### Maximum zone-centre phonon frequency without LO shift of NaI (rock salt) as a function of strain along [111] under uniaxial stress

This section describes a search for the strain along [111] under uniaxial stress that brings the maximum zone-centre phonon frequency without LO shift of NaI (rock salt) to 133 cm⁻¹, within a tolerance of 1 cm⁻¹. All runs used PBE+D3 in SIESTA 5.4.2. Only the settings -4.5, -3, -1.5 and 0 % are accessible in these calculations.

Starting at 0 %, we obtain 125 cm⁻¹.

Because the first run was made at an extreme setting and its value came out too low, the search can move in one direction only. With -3 %, the result is 130 cm⁻¹.

A straight line through the last two runs reaches the target at about -4.8 %. The nearest available setting is -4.5 %, which gives 133 cm⁻¹.

This is within the tolerance, so the search is complete.

To make the procedure easier to follow, the runs described above are listed here in the order they were made.

| strain (%) | max. phonon at Γ, no LO shift (cm⁻¹) |
|---|---|
| 0 | 125 |
| -3 | 130 |
| -4.5 | 133 |